This section finds the biaxial strain in the (001) plane giving Al2GeSe (I-42d) a volume per atom of 23.36 Å³, within 0.02 Å³, using SevenNet-0 calculations in SevenNet. Calculations are available only at -2.4, -1.6, -0.8 and 0 %.

A first calculation at 0 % gives 23.80 Å³.
The current value is too high. Since stretching a crystal usually gives it more volume, the next setting is −0.8 %, which gives 23.67 Å³.
Fitting a straight line to the last two results puts the target near −2.71 %. The run at −2.4 %, the closest available setting, gives 23.37 Å³.
That lies within the tolerance, so no further runs are made.